At what pressure does the density of TaVO5 (I4mm) come to 4.530 g/cm³, within 0.009 g/cm³? This is settled by calculations with VASP 6.6.1 using PBEsol. It should be kept in mind that the available settings are limited to 0, 2, 4 and 6 GPa.

Starting at 0 GPa, one obtains 4.358 g/cm³.
The result so far was too low, and since pressure raises the density, the next run used 2 GPa, which gave 4.417 g/cm³.
A linear estimate based on the two latest runs gives roughly 5.8 GPa, and the calculation at the closest available setting, 6 GPa, returns 4.535 g/cm³.
The result is therefore close enough to the target, and the search concluded after three runs.